A search of crystals that contain yttrium for a prescribed effective electron mass

Among 10 crystals that contain yttrium, one is sought whose effective electron mass equals 0.420 mₑ to within 0.040 mₑ. Candidates are calculated in turn with revTPSS, using VASP 6.6.1. All structures used here were first relaxed with PBEsol.

Earlier calculations provide the minimum direct gap for every candidate. These values are given in the following table.

| candidate | minimum direct gap (eV) |
|---|---|
| Y3TaO7 (C222_1) | 3.9 |
| YAlGa2N4 (Pm) | 1.8 |
| YAlN2 (C2/m) | 1.9 |
| YGa3N4 (Amm2) | 1.3 |
| LiYSe2 (R-3m) | 2.7 |
| Y2GaInN4 (R3m) | 1.2 |
| La2YScO6 (P2_1/c) | 4.5 |
| YSc2In3N6 (C2/m) | 2.1 |
| LaYAl2O6 (I-42m) | 3.7 |
| YAlN2 (P3m1) | 2.4 |

Earlier results for crystals that contain yttrium show that those with a larger minimum direct gap mostly have a larger effective electron mass. This guides the choice of candidates. The first calculation concerns Y3TaO7, and the result is 1.129 mₑ. This is too high, so a crystal with a smaller minimum direct gap is taken next: YSc2In3N6, whose minimum direct gap is 2.1 eV. It gives 0.199 mₑ. On a linear estimate from the two most recent results, the target corresponds to a minimum direct gap near 2.5 eV. The closest remaining candidate is YAlN2 (P3m1), at 2.4 eV. Its result is 0.238 mₑ. A straight line through the preceding two results points to a minimum direct gap of about 3.8 eV. The candidate nearest this value is LaYAl2O6 (3.7 eV), for which 0.605 mₑ is obtained. According to a linear estimate, a minimum direct gap of approximately 3.0 eV should meet the target. The nearest of the remaining crystals is LiYSe2, whose minimum direct gap is 2.7 eV, and the calculation gives 0.401 mₑ. The search thus ends with this crystal, whose value matches the target of 0.420 mₑ within the tolerance.